This section identifies a crystal among 13 crystals that contain sulfur whose minimum direct gap equals 2.27 eV within 0.10 eV. Each candidate is calculated in turn with PBEsol+SOC in GPAW. Before computing these values, we optimize the structures with PBEsol. The candidates and their known mean atomic mass are as follows.

| candidate | mean atomic mass (u) |
|---|---|
| Zn2SeS (P3m1) | 60.4 |
| SnS (wurtzite) | 75.4 |
| Li3VTe3S (R3m) | 60.8 |
| GeS2 (I-42d) | 45.6 |
| Mg2SeS (P3m1) | 39.9 |
| Li3SbTe3S (R3m) | 69.7 |
| GeS (R3m) | 52.3 |
| CaMg2CdS4 (Cm) | 41.2 |
| MgCd3Se2S2 (Cmm2) | 72.9 |
| Li3NbTe3S (R3m) | 66.1 |
| MgS (rock salt) | 28.2 |
| SnS (rock salt) | 75.4 |
| Mg2ZnCdS4 (Cm) | 44.3 |

The choice of candidates follows a trend seen in earlier results for crystals that contain sulfur. In these, a higher mean atomic mass usually comes with a smaller minimum direct gap.

1. We start with Zn2SeS and obtain a minimum direct gap of 1.34 eV.
2. This is too low, so we turn to a crystal with a lower mean atomic mass: Mg2ZnCdS4, with a mean atomic mass of 44.3 u, gives 2.06 eV.
3. A linear estimate from the last two results places the target near a mean atomic mass of 39.6 u. The nearest remaining candidate, Mg2SeS with 39.9 u, yields 2.62 eV.
4. From a straight line through the two most recent results, the target corresponds to a mean atomic mass of about 42.6 u. The closest remaining crystal is CaMg2CdS4 (41.2 u), with a result of 2.52 eV.

The results to date and the search rule narrow the mean atomic mass of the wanted crystal to the range from 41.2 u to 44.3 u. No candidate that we have not yet tried falls within it, so the search stops after four runs. The closest value comes from Mg2ZnCdS4, at 2.06 eV.